### SiGe5Sn2 (Pm): the strain along [100] under uniaxial stress that gives a chosen volume per atom

The volume per atom of SiGe5Sn2 (Pm) is to be brought to 26.24 Å³, within 0.05 Å³, by choosing the strain along [100] under uniaxial stress. The calculations use CP2K with PBE+D3(BJ). Calculations can be done at 0, +1.5, +3 and +4.5 % and at no other setting.

The first run, at 0 %, gives 25.62 Å³. It is known that stretching a crystal usually gives it more volume. With the current value too low, the search continues at +1.5 %, which yields 25.84 Å³. A linear estimate from the last two runs puts the target at about +4.2 %. The nearest available setting, +4.5 %, gives 26.33 Å³. The target is bracketed by the runs at +1.5 % and +4.5 %. A run at +3 %, in between, gives 26.08 Å³. The search ends without a setting within the tolerance. Between +3 % and +4.5 %, which are adjacent, the result crosses 26.24 Å³, and +4.5 % comes closest with 26.33 Å³. Interpolating linearly between them gives roughly +4.0 %.